Worked exercise: screening films that contain selenium for a given minimum direct gap

The exercise asked which of 11 films that contain selenium had a minimum direct gap of 1.700 eV, within 0.050 eV. The minimum direct gap was calculated with LDA in the unnamed plane-wave code, one candidate at a time. Each candidate's mean nearest-neighbour distance had been calculated earlier. The values were as follows.

```
candidate,crystal structure,film,mean nearest-neighbour distance (Å)
Bi2SeO2(100),I4/mmm,3.9 Å,2.25
Te5Se(100),C2,17.6 Å,2.75
Zn5Be15Se2S18(11-20),–,"9 Å, Se at the surface",2.07
ZnCd2Te2Se(010),Imm2,4.3 Å,2.56
In4Se3(100),Pnnm,12.1 Å,2.73
Cd2HgSeS2(010),Cm,4.1 Å,2.44
Y4Te4SeS(100),Imm2,8.9 Å,2.79
ZnHg2Te2Se(010),–,"13 Å, Se at the surface",2.57
ZnCdTeSe(11-20),R3m,10.5 Å,2.50
Sc2SeS2(100),I-4m2,7.5 Å,2.45
ZnCdSe2(11-20),P3m1,8.1 Å,2.42
```

For films that contain selenium, earlier results indicated that a larger mean nearest-neighbour distance mostly went with a smaller minimum direct gap. We used this to choose among the candidates. We began with Cd2HgSeS2(010) and obtained 1.613 eV. The last value fell short of the target, so ZnCdSe2(11-20), with its smaller mean nearest-neighbour distance of 2.42 Å, was calculated next, giving 1.718 eV. This crystal fell within the tolerance, so the search was complete after two runs.